From 12 mercury-doped crystals, find one with a substitution energy of 3.79 eV, to within 0.20 eV. Candidates are calculated singly with SevenNet-l3i5+D3(BJ) in SevenNet.

Given data: the distance to the site's neighbours of every candidate, taken from earlier calculations.

```
candidate   crystal structure                                                                defect  mean distance to neighbours (Å)
Al2In5P7                  R3m                                            Hg-doped, cell of 42 atoms                           2.5673
Al2O3                    C2/m                                            Hg-doped, cell of 30 atoms                           2.2105
GaInSe2                P6_3mc  Hg-doped, −1.5% biaxial strain in the (0001) plane, cell of 32 atoms                           2.6752
ScGaIn2O6                  R3                                            Hg-doped, cell of 40 atoms                           2.3838
GaAgSeS                   P-4                                            Hg-doped, cell of 32 atoms                           2.5295
Ga2TeS2                I4_1md                                            Hg-doped, cell of 30 atoms                           2.6696
Cu2ZnSnS4               I-42m                                            Hg-doped, cell of 32 atoms                           2.5324
Ga4Se3S                  P3m1                                            Hg-doped, cell of 32 atoms                           2.5530
GaIn3S4                  P3m1                                            Hg-doped, cell of 32 atoms                           2.6244
Al2Ga3InN6               P3m1                                            Hg-doped, cell of 48 atoms                           2.1898
AlIn2N3                  P3m1                                            Hg-doped, cell of 24 atoms                           2.2768
Sc3AlInN5                 R3m                                            Hg-doped, cell of 40 atoms                           2.3327
```

Guide for the choice: in earlier results for mercury-doped crystals, the substitution energy is mostly lower where the distance to the site's neighbours is larger.

The search begins with Hg-doped Al2Ga3InN6, which gives 4.32 eV. That is too high, so a crystal with a larger distance to the site's neighbours comes next: Hg-doped Al2O3, with a distance to the site's neighbours of 2.2105 Å. It gives 8.93 eV. The result for Hg-doped Al2O3 moved away from the target, against the rule of thumb, so distance to the site's neighbours is not all that counts. The search continues. To bring the value down, Hg-doped Al2In5P7 is taken next, since its distance to the site's neighbours is larger (2.5673 Å). The result is 1.50 eV. That is too low, so a crystal with a smaller distance to the site's neighbours comes next: Hg-doped Sc3AlInN5, with a distance to the site's neighbours of 2.3327 Å. It gives 5.58 eV. The straight line through the last two points meets the target at a distance to the site's neighbours near 2.4356 Å. The candidate closest to this is Hg-doped ScGaIn2O6 (2.3838 Å): 3.73 eV. The search therefore ends here, after five runs, with the crystal that reaches 3.79 eV.